Finding a match for a given band gap in films that contain scandium

Task: find which of 11 films that contain scandium has a band gap of 4.220 eV, within 0.100 eV. The band gap is calculated for one candidate at a time, with PBEsol in VASP.

The candidates and their mean nearest-neighbour distance, as found in earlier calculations, are as follows.

```
candidate        crystal structure    film  mean nearest-neighbour distance (Å)
YSc2InN4(100)               I4/mmm  11.6 Å                               2.2450
Sc5InN6(100)                  C2/m   9.5 Å                               2.1235
MgSc2Ga2(100)               P4/mbm   3.6 Å                               2.7704
ScOF(010)                   P2_1/c   5.1 Å                               1.9519
Sc2InN3(001)                  Immm   4.8 Å                               2.2296
YScIn2N4(11-20)               R-3m   8.3 Å                               2.2144
Sc2Si2O7(110)                 C2/m  10.2 Å                               1.7121
ScInO3(001)                   C2/m  13.1 Å                               2.0774
Sc3AlInN5(110)                I4mm   4.5 Å                               2.0842
MgSc(110)                CsCl type  12.6 Å                               3.0464
ScBi(001)                rock salt  18.0 Å                               2.9401
```

Guide for the choice: among films that contain scandium, a larger mean nearest-neighbour distance has mostly come with a smaller band gap in earlier results.

ScBi(001) is calculated first and gives 0.000 eV. The value falls short. A crystal with a smaller mean nearest-neighbour distance should help. Sc2Si2O7(110), at 1.7121 Å, gives 4.198 eV. This is the crystal that was looked for. The search ends after two runs.